## Setting the band gap of GeO2 (rutile) through the biaxial strain in the (001) plane

This section determines, by calculation with LDA (VWN) in FLEUR, the biaxial strain in the (001) plane that gives GeO2 (rutile) a band gap of 1.07 eV to within 0.01 eV. The structures used here are those obtained earlier by relaxation with PBE. At settings other than 0, +0.5, +1 and +1.5 %, no runs could be done.

Starting at 0 %, one obtains 1.10 eV. At the outermost setting the first result exceeds the target. The remaining candidates all lie on one side of it, so +0.5 % follows, with the result 1.07 eV. This result is close enough to the target of 1.07 eV, so the search stops here, after two runs in total.